Finding the pressure that gives ScB2 (P6/mmm) a desired density

At which pressure does the density of ScB2 (P6/mmm) come to 3.68 g/cm³, within a tolerance of 0.01 g/cm³? To answer this, a series of MACE-MPA-0 calculations was run in MACE 0.3.16. Calculations are available only at 0, 3, 6 and 12 GPa, so the answer can be given only in terms of these settings.

A first calculation at 12 GPa gives a value of 3.89 g/cm³. The value obtained so far is too high, and since pressure raises the density, the next run was placed at 6 GPa, which gave 3.78 g/cm³.

A straight line through the last two runs reaches the target at about 0.5 GPa. The nearest available setting is 0 GPa, which gives 3.68 g/cm³. The result is thus within the tolerance, which concludes the search after three runs.